We look for the biaxial strain in the (100) plane that brings the volume per atom of MnFeCoPt (Pmmm) to 12.603 Å³ (tolerance 0.010 Å³), calculating with PBE in VASP. Settings available for runs: -1, -0.5, 0, +0.5 and +1 %. Intermediate values are not covered.

Starting at 0 %, the result is 12.630 Å³. Stretching a crystal usually gives it more volume. With the value so far too high, the search continues at −1 %, which yields 12.495 Å³. The target lies between the results at −1 % and 0 %, so the next run is at −0.5 %. It gives 12.563 Å³. Neither −0.5 % nor 0 % gives a result within the tolerance, although the target 12.603 Å³ lies between them and no setting lies in between. Of the two, 0 % is closer, with 12.630 Å³. A linear estimate places the target at about −0.20 %.